Goal: find the share of Al replaced by Sc at which GaAlAs2 (P3m1) has a volume per atom of 23.642 Å³, within 0.100 Å³. We use PBEsol calculations in the unnamed plane-wave code. The data set covers 0, 33.3, 66.7 and 100 % and no other settings.

At 100 %, the first run gives 25.353 Å³.

The first run used a setting at one end of the range. Its result was too high. Only settings on one side are left. The next run uses 33.3 % and gives 23.645 Å³.

This is within the tolerance. The search ends here.